This search runs through 12 crystals of space group P6/mmm to find a volume per atom of 18.290 Å³, allowing 0.300 Å³. Calculations with WC in SIESTA are done for one crystal at a time. The mean atomic mass of each candidate is already known and is listed below.

```
candidate	mean atomic mass (u)
SrPd5	103.3
LuB2	65.5
WO3	58.0
Li2Ag	40.6
AlB2	16.2
Li2Zn	26.4
YZn5	69.3
ScNbB4	30.2
LaH2F	40.0
TiB2	23.2
LaOs3Si2	127.6
HfNbB4	52.4
```

Previous results for crystals of space group P6/mmm relate the two properties. Those with a higher mean atomic mass mostly have a larger volume per atom, and this directs the choice.

1. The calculation for ScNbB4, the first candidate, yields 9.403 Å³.
2. The result falls short of the target. The next candidate should have a higher mean atomic mass, and SrPd5, at 103.3 u, is chosen. It yields 18.121 Å³.

This crystal is the one sought, and the search ends.